At which biaxial strain in the (001) plane does the volume per atom of TiMo (Cmmm) come to 16.03 Å³, within 0.02 Å³? We settle this by calculations with PBE in VASP. Calculations are available only at the following settings: -1, -0.5, 0, +0.5 and +1 %.

We begin at 0 % and obtain 15.94 Å³. With the result too low, we can rely on a simple physical fact: stretching a crystal usually gives it more volume. The setting that this suggests next is +1 %, and it gives 16.10 Å³. Drawing a straight line through the two most recent results, the target lies at roughly +0.56 %. At the nearest setting, +0.5 %, the result is 16.02 Å³. This is within the tolerance, so the search ends here after three runs.